Dependence of the density of TiO2 (I4_1/amd) on biaxial strain in the (100) plane

A target density of 4.00 g/cm³, with a tolerance of 0.01 g/cm³, is set for TiO2 (I4_1/amd). The required biaxial strain in the (100) plane is located by calculations with Buckingham in LAMMPS 22 Jul 2025. Runs are possible only at the following settings: -1.5, 0, +1.5 and +3 %.

A value of 3.72 g/cm³ results from the initial run at +3 %. The value obtained so far is too low. Since stretching a crystal usually lowers its density, 0 % was run next, and 3.90 g/cm³ was obtained.

The last two runs, joined by a straight line, point to about −1.7 %. The nearest setting that can be used is −1.5 %, where 4.00 g/cm³ is found. At −1.5 %, the value of 4.00 g/cm³ lies within the tolerance of the target, and the search is ended after three runs.